Searching crystals that contain tin for a chosen formation energy

The task is to find which of 9 crystals that contain tin has a formation energy of -0.735 eV/atom, within 0.050 eV/atom. We shall calculate the formation energy with PBE+U in VASP, taking one candidate after another. The mean atomic mass is already known for all the candidates. It is listed below.

<table>
<tr><th>candidate</th><th>structure</th><th>mean atomic mass (u)</th></tr>
<tr><td>EuPtSn</td><td>Pnma</td><td>155</td></tr>
<tr><td>BaEuSnS4</td><td>P2_1/c</td><td>77</td></tr>
<tr><td>Rb2Fe3SnF12</td><td>R-3m</td><td>38</td></tr>
<tr><td>Gd3In2Pd6Sn3</td><td>Pmmn</td><td>121</td></tr>
<tr><td>SrCo3Sn4O12</td><td>Im-3</td><td>47</td></tr>
<tr><td>EuFe6Ge2Sn4</td><td>P6/mmm</td><td>85</td></tr>
<tr><td>CdNi3Sn4O12</td><td>Im-3</td><td>48</td></tr>
<tr><td>Na2Mn3SnO8</td><td>Cmc2_1</td><td>33</td></tr>
<tr><td>Cs2CoSnO3</td><td>Pnma</td><td>70</td></tr>
</table>

We can use earlier results for crystals that contain tin here: those with a higher mean atomic mass mostly have a higher formation energy, so this guides the choice.

The search starts with BaEuSnS4, for which we obtain -1.688 eV/atom. Since the value is too low, we look for a higher mean atomic mass. Gd3In2Pd6Sn3 has 121 u, and its result is -0.727 eV/atom. This lies within the tolerance, so we have found our crystal after two runs.